Goal: a mean nearest-neighbour distance of 2.3826 Å for VWMo2S8 (P-6m2), within 0.0010 Å, set by strain along [1-100] under uniaxial stress. All runs are PBE+D3(BJ) calculations in VASP 6.6.1. Only the following settings are available for runs: -1.6, -0.8, 0, +0.8 and +1.6 %.

Run 1 is at -1.6 %: 2.3737 Å.

The value is too low. Since stretching a crystal usually moves its atoms apart, the next run uses 0 %, which gives 2.3863 Å.

From a straight line through the last two points, the target lies near -0.47 %. At -0.8 %, the nearest setting, the result is 2.3799 Å.

Look at -0.8 % and 0 %. No other setting lies between them. The target of 2.3826 Å falls between their results. But both results miss the tolerance. So the search ends with -0.8 % as the closest, at 2.3799 Å. Drawing a straight line between the two results gives about -0.46 %.